The strain along [1-100] under uniaxial stress at which the uniaxial stress of NbSiC2 (R3m) reaches 2.455 GPa, within 0.500 GPa, is sought here by calculations with PBEsol in GPAW 26.7.0. The settings considered here are restricted to -1.5, -0.75, +0.75 and +1.5 %.

The search is begun at +1.5 %, where 4.702 GPa is found.

It is known that more stretching needs more tensile stress. With the current value too high, the calculation was therefore repeated at +0.75 %, which yielded 2.360 GPa.

With this value, the target of 2.455 GPa is met within the tolerance, so the search was ended after two runs.